## A search through crystals of space group Pmmm for a wanted value of mean nearest-neighbour distance

Among 10 crystals of space group Pmmm, one with a mean nearest-neighbour distance of 2.0114 Å, within 0.0200 Å, is to be found. Candidates are calculated one by one with PBEsol in Quantum ESPRESSO.

The table below lists the candidates with their mean atomic mass, which is already known.

```
candidate	mean atomic mass (u)
Hf2TiTaSi4	87
Zr4CN3	52
AlCuRe2	116
MnFe2Co3Ni2	58
Cr3TlB4	50
Co2PdPt	105
Ta3VC4	80
Fe2CoNi	57
Hg3Sb	181
Al4NiCu2Ag	50
```

We can be guided by a trend seen before in crystals of space group Pmmm: those with a higher mean atomic mass mostly have a larger mean nearest-neighbour distance.

We start with Co2PdPt. The calculation gives 2.6146 Å.

This is too high, so we turn to a crystal with a lower mean atomic mass: Cr3TlB4, with 50 u. It gives 2.0107 Å.

Since this crystal meets the target, the search is finished after two runs.